# Adjusting the share of Li replaced by Na to obtain a given density in LiH (rock salt)

To find the share of Li replaced by Na for which the density of LiH (rock salt) is 0.832 g/cm³ (within 0.030 g/cm³), I ran a series of PW91 calculations in ABINIT 10.8.3. Only 0, 25, 50, 75 and 100 % can be used as settings.

Starting at 25 %, I obtain 1.000 g/cm³.

This is above the target, and a single run does not show which way to go, so I made a second run at 50 %. It gives 1.152 g/cm³.

That moved the result away from the target, so the next run was on the other side, at 0 %. It yields 0.816 g/cm³.

The value is within the tolerance, so the search was complete after three runs.

By interpolation between the runs, the value of exactly 0.832 g/cm³ corresponds to roughly 2.2 %.